Target: a surface energy of 0.658 J/m², give or take 0.070 J/m². Candidates: 13 films with (010) faces. Method: PET-OMAD-S+D3(BJ) in UPET, one crystal per run. From earlier calculations, the mean nearest-neighbour distance of each candidate is already known:

| candidate | crystal structure | film | mean nearest-neighbour distance (Å) |
|---|---|---|---|
| BaCSNCl(010) | P2_1/m | 6.9 Å | 1.956 |
| HfSiO4(010) | Cmmm | 12.9 Å | 1.837 |
| InAlN2(010) | Pna2_1 | 10.0 Å | 1.913 |
| Bi3SbTe4Se2(010) | Cm | 8.6 Å | 2.802 |
| SrSnS3(010) | Pnma | 3.9 Å | 2.485 |
| HfTiO4(010) | P2_12_12 | 7.6 Å | 1.903 |
| GaIn2AsP2(010) | Imm2 | 8.2 Å | 2.456 |
| Ga5SbAs4(010) | Cm | 8.1 Å | 2.447 |
| ZnGeN2(010) | P2_1/c | 12.7 Å | 1.860 |
| Sc3InN4(010) | C2/m | 4.8 Å | 2.148 |
| HfSnO4(010) | P2_1/m | 3.5 Å | 1.980 |
| AlGaInAs3(010) | Imm2 | 6.2 Å | 2.478 |
| Si2N2O(010) | Cmc2_1 | 11.1 Å | 1.652 |

In earlier results for films with (010) faces, mean nearest-neighbour distance and surface energy mostly move in opposite directions: a larger mean nearest-neighbour distance, a lower surface energy. That tells us where to look.

The first crystal calculated is InAlN2(010). Result: 2.265 J/m². Above target. Next is SrSnS3(010), with a larger mean nearest-neighbour distance of 2.485 Å. Result: 0.574 J/m². A straight line through the last two results puts the target at a mean nearest-neighbour distance of about 2.457 Å. Of the candidates left, GaIn2AsP2(010) comes nearest, at 2.456 Å, and gives 0.942 J/m². Since that is too high, we pick a crystal with a larger mean nearest-neighbour distance, namely AlGaInAs3(010) at 2.478 Å. It gives 0.929 J/m². After four runs, the search ends without a match. The rule behind the search, together with the results, puts the mean nearest-neighbour distance of the wanted crystal between 2.478 Å and 2.485 Å, and no candidate we have not yet tried lies in that interval. The nearest result was for SrSnS3(010), with 0.574 J/m².